Among 12 crystals of three elements, the aim is to find a crystal with a maximum zone-centre phonon frequency without LO shift of 159.25 cm⁻¹, within 30.00 cm⁻¹. The calculations use PBEsol in GPAW and treat one candidate at a time.

For each candidate, the bulk modulus is already known from earlier calculations and is given below.

| candidate | structure | bulk modulus (GPa) |
|---|---|---|
| BaTiS3 | R3m | 71.92 |
| Si3SnC4 | Amm2 | 194.27 |
| Si7PbC8 | F-43m | 201.60 |
| TiAl2Rh | P4/mmm | 156.41 |
| SrHfO3 | cubic perovskite | 174.13 |
| Sr2AsBr | R-3m | 30.38 |
| Ca4As2O | I4/mmm | 61.48 |
| Ru2SiGe | P4/mmm | 256.38 |
| Li2AgPb | F-43m | 47.59 |
| Mn2ZnAl | P4/mmm | 137.74 |
| GaAlSb2 | P-4m2 | 53.88 |
| KTlBr2 | P-3m1 | 17.97 |

In earlier results for crystals of three elements, a higher maximum zone-centre phonon frequency without LO shift is mostly found together with a higher bulk modulus. This helps in picking the next candidate.

The first result is that of Ru2SiGe: 404.61 cm⁻¹. This is above the target, and SrHfO3 is chosen next for its lower bulk modulus of 174.13 GPa. It yields 606.71 cm⁻¹. The rule of thumb does not hold for SrHfO3, whose result moved away from the target. Other factors besides the bulk modulus play a part, and the search goes on. With the value too high, a candidate with a lower bulk modulus follows. KTlBr2, whose bulk modulus is 17.97 GPa, gives 126.56 cm⁻¹. According to a straight line through the last two results, a bulk modulus of about 28.60 GPa should meet the target. The closest of the remaining crystals is Sr2AsBr, with 30.38 GPa, which gives 157.28 cm⁻¹. The crystal therefore meets the condition, and no further candidates need to be checked.